Among 12 crystals of space group Pmma, the search looks for a minimum direct gap of 1.09 eV, within 0.08 eV. Each candidate receives its own calculation with rev-vdW-DF2 in VASP 6.6.1. The candidates and their known mean atomic masses are as follows.

| candidate | mean atomic mass (u) |
|---|---|
| SnPbO2 | 89 |
| InAlN2 | 42 |
| WMoSe4 | 99 |
| ScBN2 | 21 |
| WBr2O2 | 75 |
| AlBN2 | 16 |
| GaBN2 | 27 |
| InBN2 | 38 |
| GaAlN2 | 31 |
| MgCl2 | 32 |
| WMoTe4 | 132 |
| WMoS4 | 68 |

Among crystals of space group Pmma, a higher mean atomic mass mostly goes with a smaller minimum direct gap, according to earlier results. The search uses this to choose candidates.

ScBN2 comes first and gives 1.38 eV. Since the value lies above the target, the search picks GaAlN2, whose mean atomic mass of 31 u is higher. It gives 1.95 eV. With GaAlN2, the result drifts away from the target, so the rule based on the mean atomic mass does not hold here. Since the value lies above the target, the search picks WMoS4, whose mean atomic mass of 68 u is higher. It gives 1.47 eV. The last two results, joined by a straight line, point to a mean atomic mass of about 97 u. WMoSe4 (99 u) lies nearest and gives 1.11 eV. This crystal is the one the search looks for, so the search stops here.